## Si2GeO6 (C222): biaxial strain in the (001) plane for a specified in-plane stress

At which biaxial strain in the (001) plane does Si2GeO6 (C222) have an in-plane stress of -1.515 GPa, within 0.300 GPa? This is determined with rigid-ion Morse calculations in LAMMPS. Only the following settings are available for runs: -2.4, -1.2, +1.2 and +2.4 %.

The first run, at -2.4 %, gives -3.241 GPa.

More stretching needs more tensile stress. As the value is too low, -1.2 % is the next setting to try. It gives -1.595 GPa.

This is close enough to -1.515 GPa. The search is complete.